This section describes how I searched 8 films that contain yttrium for an electron affinity of 2.936 eV (within 0.080 eV), computing the electron affinity for each candidate in turn with LAK in VASP 6.6.1. I took the geometries from a prior relaxation with PBEsol. From earlier calculations, I have the following values of band gap for the candidates.

```
candidate        crystal structure                   film  band gap (eV)
YInN2(001)                I4_1/amd                  7.0 Å           0.23
YOF(0001)                     R-3m                 18.8 Å           5.27
YAl2N3(110)                 Cmc2_1                 15.0 Å           2.35
Y2ScAlO6(11-20)              P-6m2                  5.3 Å           3.35
LaYO3(11-20)                  P3m1                  7.6 Å           3.23
YSc4N5(110)                   I4/m                 20.4 Å           0.70
Na2YBiS4(11-20)                  –  8 Å, Y at the surface           3.15
YScIn2N4(010)                    –  9 Å, Y at the surface           1.69
```

In earlier results for films that contain yttrium, the ones whose band gap is larger mostly have an electron affinity that is smaller. This trend, which I apply only within films that contain yttrium, guided the choice. The electron affinity of YAl2N3(110), the first candidate, is 1.581 eV. The value is below the target. Moving to a smaller band gap, I calculated YInN2(001), whose band gap is 0.23 eV, and found 3.652 eV. A linear estimate from the last two points gives a band gap of about 0.96 eV, so I chose YSc4N5(110), whose band gap of 0.70 eV is the nearest among the remaining candidates. This gives 3.494 eV. To bring the result down, I turned to YScIn2N4(010), which has a larger band gap of 1.69 eV. Its result is 1.897 eV. The closest value I obtained was 3.494 eV, for YSc4N5(110). Taken together with the rule used to guide the search, the results so far place the band gap of the wanted crystal between 0.70 eV and 1.69 eV. Because none of the remaining untried candidates lies in that window, the search ends here without a match.